# Tuning the formation energy of SiGeSn (Cm) by share of Sn replaced by Pb

The target was a formation energy of 0.2352 eV/atom for SiGeSn (Cm), with a tolerance of 0.0060 eV/atom, and the setting to find was the share of Sn replaced by Pb. All runs used MACE-MPA-0 in MACE. I was limited to runs at 0, 25, 50, 75 and 100 %, so no intermediate settings were tried.

At 50 %, the first result was 0.1804 eV/atom. The result fell short of the target, and I did not yet know which way to go, so I ran 25 % next to find out. It gave 0.1328 eV/atom. A linear estimate from the previous two points gave about 79 %. I ran the nearest available setting, 75 %, which gave 0.2209 eV/atom. That moved in the right direction but fell short, so I went further, to 100 %, which gave 0.2518 eV/atom. The search ended without a match. 0.2352 eV/atom lay between the results for the neighbouring settings 75 % and 100 %, yet both missed it by more than the tolerance. I reported 75 %, which gave 0.2209 eV/atom, as the closest. Linear interpolation between the two put the target at roughly 87 %.